Selecting one of the crystals that contain germanium by its bulk modulus

In this exercise, the bulk modulus of 11 crystals that contain germanium is calculated candidate by candidate with PET-MAD-S 1.6 in UPET, until one is found at 217.82 GPa within 4.00 GPa.

Earlier work has established the volume per atom of all candidates. The values are as follows.

| candidate | volume per atom (Å³) |
|---|---|
| Si3Ge4Sn3 (R3m) | 25.47 |
| Ge11Sn (P3m1) | 24.06 |
| HfNbGe4 (F222) | 16.77 |
| GeSn6C5 (R3) | 17.80 |
| Hf5GeN8 (Pm) | 15.22 |
| Si3Ge2Sn (P3m1) | 23.19 |
| VAlGe2 (R3m) | 18.78 |
| Y2MgGeS6 (P-6m2) | 23.51 |
| HfGe2SnO8 (I-4) | 10.33 |
| Li2WGeO6 (P4/m) | 10.06 |
| SiGe (Pmma) | 21.40 |

The choice is guided by a tendency seen in earlier results for crystals that contain germanium: a larger volume per atom mostly goes with a lower bulk modulus.

1. The search starts at Si3Ge2Sn, whose calculated bulk modulus is 69.16 GPa.
2. This is too low, so a crystal with a smaller volume per atom is taken next: HfGe2SnO8, with a volume per atom of 10.33 Å³. It gives 217.90 GPa.

This meets the requirement, and the search is complete after two runs.